We look for the biaxial strain in the (001) plane that brings the volume per atom of La3TaO7 (Cmmm) to 15.660 Å³, within 0.020 Å³, using MACE-MPA-0 calculations in MACE 0.3.16. Only the settings -1, -0.5, 0, +0.5 and +1 % are available for calculation.

We start at −1 % and obtain 15.345 Å³. So far the result is too low, and physics points the way: stretching a crystal usually gives it more volume. The search therefore tries 0 % and obtains 15.550 Å³. Drawing a straight line through the two latest points puts the target near +0.54 %. At +0.5 %, the nearest setting we can use, the value is 15.654 Å³. That meets the target of 15.660 Å³ within the tolerance, so no further runs are needed.